The task: among 12 films that contain phosphorus, find one with an ionisation energy of 5.678 eV, within 0.030 eV. Each candidate is calculated in turn with PBEsol in VASP. Each crystal structure was first relaxed with PBE, then used in these calculations.

Below is the band gap of each candidate, taken from earlier calculations.

| candidate | crystal structure | film | band gap (eV) |
|---|---|---|---|
| InBP2(11-20) | R3m | 3.7 Å | 1.1 |
| Al2Ga3P5(11-20) | R3m | 5.8 Å | 0.5 |
| AlGa2In3As3P3(10-10) | P31m | 12.3 Å | 1.0 |
| Al2AsP(11-20) | P3m1 | 11.9 Å | 1.5 |
| ZnGeAsP(11-20) | R3m | 8.0 Å | 0.2 |
| ZnGeP2(110) | I-42d | 5.8 Å | 0.3 |
| P2Te3(010) | Pnma | 5.8 Å | 0.3 |
| CaCuP(11-20) | P6_3/mmc | 8.1 Å | 0.7 |
| Ga2AsP(11-20) | P3m1 | 4.0 Å | 1.8 |
| BP(11-20) | R-3m | 6.4 Å | 0.4 |
| Al2In3P5(11-20) | R3m | 6.1 Å | 0.7 |
| Li3PSe2S2(110) | Fmm2 | 14.4 Å | 2.1 |

For films that contain phosphorus, earlier results help. When the band gap is larger, the ionisation energy is mostly higher as well. The choice follows this trend. First up: P2Te3(010), with an ionisation energy of 4.812 eV. This falls short. A larger band gap should help, so InBP2(11-20) is tried. Its band gap is 1.1 eV, its result 5.396 eV. The linear estimate is a band gap of about 1.5 eV. Nearest among the rest is Al2AsP(11-20), with 1.5 eV. Its result is 5.503 eV. The value is below the target. Next is Ga2AsP(11-20), with a larger band gap of 1.8 eV. It gives 5.661 eV. Close enough. This is the crystal with a result near 5.678 eV, and no more candidates are needed.